### Setting the median optical transition energy of AgGaS2 (I-42d) through the biaxial strain in the (100) plane

Here is the question. At which biaxial strain in the (100) plane does the median optical transition energy of AgGaS2 (I-42d) reach 6.01 eV, within 0.01 eV? We answer it with r2SCAN calculations in VASP 6.6.1. Nothing between the listed points is computed. The available settings are 0, +1.2, +2.4 and +3.6 %.

We start at 0 %. The result is 6.10 eV. With the extreme setting yielding an excessive value in the first run, the remaining candidates all lie on a single side. The subsequent calculation at +1.2 % returns 6.06 eV.

The last two runs define a straight line. That line reaches the target around +2.7 %. So we go to +2.4 %, which gives 6.01 eV. That result falls inside the tolerance. The search ends here, with three runs in total.

The table below lists every run described so far. They appear in the order in which they were done.

| strain (%) | median optical transition energy (eV) |
|---|---|
| 0 | 6.10 |
| 1.2 | 6.06 |
| 2.4 | 6.01 |